## Finding the biaxial strain in the (11-20) plane that gives MoN (NiAs type) the Fermi velocity we want

We want to find the biaxial strain in the (11-20) plane at which MoN (NiAs type) has a Fermi velocity of 6.89 ×10⁵ m/s, give or take 0.02 ×10⁵ m/s. To get there, we run WC in SIESTA. Keep in mind that the choices are 0, +0.75, +1.5 and +2.25 %. We can't do a run at any other setting.

The first run, at +2.25 %, gives 6.46 ×10⁵ m/s. Here the first run already used the outermost setting and landed too low. With only one side left to try, we take +1.5 %, and the result is 6.62 ×10⁵ m/s.

From a straight line through the last two runs, the target should be around +0.23 %. We run at 0 %, the nearest available setting, and get 6.88 ×10⁵ m/s. That's within the tolerance of the target, so we can stop here.